### Strain along [11-20] under uniaxial stress as a control on the volume per atom of CdS (wurtzite)

For CdS (wurtzite), the goal is a volume per atom of 24.874 Å³ within 0.010 Å³, and the strain along [11-20] under uniaxial stress that gives it is sought through PBEsol calculations in VASP 6.6.1. The available settings were limited to -2, -1, 0, +1 and +2 %.

With the setting at +2 %, the first result is 24.936 Å³. So far the result is too high, and because stretching a crystal usually gives it more volume, the search moves to 0 %. There the calculation gives 24.817 Å³. A straight line through the last two runs reaches the target at about +1.0 %. The nearest available setting is +1 %, which gives 24.880 Å³. With this value inside the tolerance, the search stops after three runs.